Among 8 crystals that contain gallium, I looked for one with a formation energy of -1.66 eV/atom within 0.03 eV/atom, calculating the formation energy with r2SCAN in VASP for one candidate at a time. Table 1 lists the volume per atom of each candidate, taken from earlier calculations.

| candidate | structure | volume per atom (Å³) |
|---|---|---|
| Sc3Ga5N8 | I-4m2 | 12.598 |
| GaInS2 | I222 | 23.464 |
| AlGa3Cd2Se8 | C2 | 26.078 |
| AlGaBi2Sb4 | I-42m | 35.951 |
| Mg4GaInAg2S8 | Amm2 | 22.767 |
| ScAl4Ga3N8 | Cm | 11.265 |
| Ga2CuAgSe4 | I-4 | 23.323 |
| Sc3GaN4 | P2_1/m | 10.984 |

I chose candidates using a trend seen in earlier results for crystals that contain gallium: those with a larger volume per atom mostly also have a higher formation energy. I began with Ga2CuAgSe4 and found a formation energy of -0.55 eV/atom. That is too high. Moving to a smaller volume per atom, I calculated ScAl4Ga3N8, whose volume per atom is 11.265 Å³, and found -1.29 eV/atom. With the result too high, I selected Sc3GaN4, which has a smaller volume per atom of 10.984 Å³. It yielded -1.68 eV/atom. The crystal thus meets the criterion, and the search was complete after three runs.